### Searching among crystals that contain hafnium for a chosen maximum zone-centre phonon frequency without LO shift

Which of 12 crystals that contain hafnium has a maximum zone-centre phonon frequency without LO shift of 348 cm⁻¹, within 30 cm⁻¹? To answer this, the maximum zone-centre phonon frequency without LO shift of one candidate after another is calculated with SevenNet-l3i5+D3(BJ) in SevenNet.

For all candidates, the mean atomic mass is known in advance, as shown below.

| candidate | structure | mean atomic mass (u) |
|---|---|---|
| MgHf2ZnO6 | Pmc2_1 | 54.27 |
| HfSi4GeN8 | Pm | 33.97 |
| HfSi2SnO8 | I-4m2 | 40.11 |
| HfSiO4 | Cmmm | 45.10 |
| HfTiPb2O6 | Pmm2 | 73.68 |
| HfCd4SiO8 | P2/m | 56.01 |
| HfSeS | P2_1/m | 96.51 |
| SrHf2PbO6 | Pmm2 | 74.78 |
| BaHfAl2O6 | R32 | 46.58 |
| ZrHfI4Cl4 | P2 | 91.91 |
| HfSiC2 | P3m1 | 57.65 |
| HfSiC2 | P6_3mc | 57.65 |

Earlier results for crystals that contain hafnium show that those with a higher mean atomic mass mostly have a lower maximum zone-centre phonon frequency without LO shift. This trend guides the choice of the next candidate.

1. The first calculation, for HfSiO4, yields a maximum zone-centre phonon frequency without LO shift of 822 cm⁻¹.
2. Since the last result is too high, ZrHfI4Cl4 is chosen next for its higher mean atomic mass of 91.91 u. The calculation gives 354 cm⁻¹.

That value is close enough to the target of 348 cm⁻¹, so this crystal is the one sought.